We seek the biaxial strain in the (001) plane for which the calculated maximum atomic spin moment of LaMn4Al8 (I4/mmm) equals 2.086 μB within 0.006 μB. All runs use PBEsol in VASP. The setting can take only the values -2.25, -1.5, -0.75 and 0 %, and each run uses one of these.

Starting at 0 %, the calculation gives 2.169 μB. An extreme setting was used first, and the value it produced is above the target. Because no setting lies further out, the search proceeds inward to −0.75 %, which gives 2.130 μB.

A straight line through the last two points puts the target near −1.60 %. We run at −1.5 %, the nearest available setting, and obtain 2.090 μB. This agrees with the target of 2.086 μB to within the tolerance, which ends the search after three runs.